Using MACE with MACE-MPA-0, we vary the pressure for GaBPN (P3m1) until its lattice parameter c comes to 5.379 Å, within 0.010 Å. We can run the calculation at 0, 5, 10 and 15 GPa, but not at any other setting.

The search begins at 0 GPa, which gives 5.464 Å. Setting 5 GPa is tried next and gives 5.384 Å. The choice follows from the last result being too high, since pressure usually shortens the lattice parameters. That meets the target of 5.379 Å within the tolerance. The search ends after two runs.